The question was at which pressure the band gap of SiO2 (P3_221) reaches 6.400 eV, within 0.060 eV. We answered it with PBE calculations in CP2K. The possible settings were 0, 5, 10 and 20 GPa, and runs were restricted to these.

A first run was made at 0 GPa and gave 5.652 eV. After the first run at the end of the range gave too low a value, the only settings left were on one side of it. We ran 5 GPa next. The result was 5.981 eV.

From a linear estimate through the last two runs, the target lay at about 11.4 GPa. We ran the nearest available setting, 10 GPa, and got 6.226 eV. The direction was right, but the step fell short. We went further, to 20 GPa, and got 6.506 eV. Results for 10 GPa and 20 GPa, two neighbouring settings, enclosed the target of 6.400 eV. Both lay outside the tolerance, so the search stopped without a match. Of the two, 20 GPa was closer with 6.506 eV, and a linear estimate put the target at about 16.2 GPa.